# Which of the crystals that contain lead has the wanted Young's modulus

Calculations with PBE in Quantum ESPRESSO are used, one candidate at a time, to find which of 15 crystals that contain lead reaches a Young's modulus of 197.3 GPa, allowing 8.0 GPa.

Values of the mean nearest-neighbour distance from earlier calculations are available for all candidates and are shown below.

| candidate | mean nearest-neighbour distance (Å) |
|---|---|
| WPb2 (P6_422) | 2.9944 |
| Y3PbC (Pm-3m) | 2.6614 |
| Ba2TiPbO6 (Fm-3m) | 2.2002 |
| SnPbO3 (cubic perovskite) | 2.2355 |
| Ca2PbF6 (P-3m1) | 2.3874 |
| KPb2PCl2 (P-6m2) | 3.0472 |
| CsPbIF2 (P4/mmm) | 2.8884 |
| Ba2ZrPbO6 (P4/mmm) | 2.2979 |
| PbF2 (fluorite) | 2.5971 |
| PbTiO3 (cubic perovskite) | 2.1460 |
| SrTi2PbO6 (Pmm2) | 1.9932 |
| SrTi2PbO6 (Fm-3m) | 2.1403 |
| SnPbTe2 (P4/mmm) | 3.2414 |
| CaPbO2 (Pmma) | 2.3184 |
| Li4PbSe2I2 (P4/mmm) | 2.6999 |

Earlier results for crystals that contain lead show that those with a larger mean nearest-neighbour distance mostly have a lower Young's modulus, and this guides the choice of candidates.

Starting with WPb2, the calculation gives 82.5 GPa.

That is too low, so a crystal with a smaller mean nearest-neighbour distance is chosen next: Ca2PbF6, whose mean nearest-neighbour distance is 2.3874 Å. It gives 76.7 GPa.

Contrary to the rule of thumb, Ca2PbF6 took the result further from the target, which shows that the mean nearest-neighbour distance does not decide the matter alone. The search goes on. As the result is too low, the search moves to a smaller mean nearest-neighbour distance and takes SrTi2PbO6 (Fm-3m) (2.1403 Å), which comes out at 251.8 GPa.

A straight line through the last two results puts the target at a mean nearest-neighbour distance of about 2.2172 Å. Of the candidates left, Ba2TiPbO6 comes nearest, at 2.2002 Å, and gives 195.8 GPa.

The value is close enough to the target of 197.3 GPa, so the search ends with this crystal.